For ZrO2 (Pca2_1) we seek the strain along [010] under uniaxial stress that brings its transverse strain to -0.34 %, allowing a tolerance of 0.08 %. The calculations are run with rigid-ion Morse in LAMMPS. It should be borne in mind that the computations are limited to -3, -1.5, +1.5 and +3 %.

Starting at -3 %, the result is 0.86 %.
It is known that a crystal that is stretched in one direction usually shrinks across it. With the present result too high, that points us towards -1.5 %, and the calculation there gives 0.42 %.
From a linear estimate, about +1.1 % should hit the target. The closest available setting is +1.5 %, and its result is -0.39 %.
This lies within the tolerance, so we are finished after three runs.

Below, the runs just described are set out in the order in which they were carried out.

```
strain (%)  transverse strain (%)
-3                           0.86
-1.5                         0.42
1.5                         -0.39
```